### Finding the thickness of a hydrogen-capped film with (110) faces at which SiC (zinc blende) has the desired electron affinity

At what thickness of a hydrogen-capped film with (110) faces does the electron affinity of SiC (zinc blende) reach 3.486 eV, within 0.040 eV? This is determined by calculations with PBEsol in VASP. Calculations are possible at 6.2, 10.8, 15.4 and 20 Å and at no other settings.

The first run, at 6.2 Å, gives 2.815 eV.
The first value, obtained at the extreme setting, falls short of the target. Only one side is left open, and the next run, with 15.4 Å, gives 3.499 eV.
This agrees with the target of 3.486 eV within the tolerance. The search stops.